Finding the strain along [0001] under uniaxial stress that gives BaTiO3 (R3m) the band gap I want

The question is at which strain along [0001] under uniaxial stress the band gap of BaTiO3 (R3m) reaches 4.050 eV, within 0.020 eV, and G0W0@LDA calculations in ABINIT 10.8.3 are used to find it. These calculations start from structures that had already been relaxed with PBEsol. Only -1.6, -0.8, 0, +0.8 and +1.6 % are available as settings for the runs.

The search begins at 0 %, which gives 3.975 eV. The value is below the target. With only one run there is no way to know which direction helps, so a second calculation at -1.6 % follows and yields 3.808 eV. From a straight line through the last two runs, the target should be met at around +0.72 %. The closest setting is +0.8 %, and it gives 4.061 eV. The result is within the tolerance, which ends the search after three runs.

For reference, here are all the runs described above, in the order I made them:

| strain (%) | band gap (eV) |
|---|---|
| 0 | 3.975 |
| -1.6 | 3.808 |
| 0.8 | 4.061 |